Which biaxial strain in the (001) plane gives SiGe2SnO8 (C2/m) a band gap of 1.762 eV? The tolerance is 0.020 eV. Runs with PBEsol+D3 in SIESTA settle this. Before these calculations, all structures were relaxed with r2SCAN. Each run must use one of the settings -1, -0.5, 0, +0.5 and +1 %.

The search starts at 0 %. The value there is 1.709 eV. This falls short of the target. A second setting is tried to see the trend. At +1 % the result is 1.542 eV. A linear estimate from the last two runs puts the target near -0.32 %. The run is made at -0.5 %, the closest setting. The result is 1.797 eV. No available setting meets the target of 1.762 eV. The two neighbouring settings -0.5 % and 0 % bracket it. Both results fall outside the tolerance. The nearest is -0.5 %, which gives 1.797 eV. Linear interpolation puts the target near -0.30 %.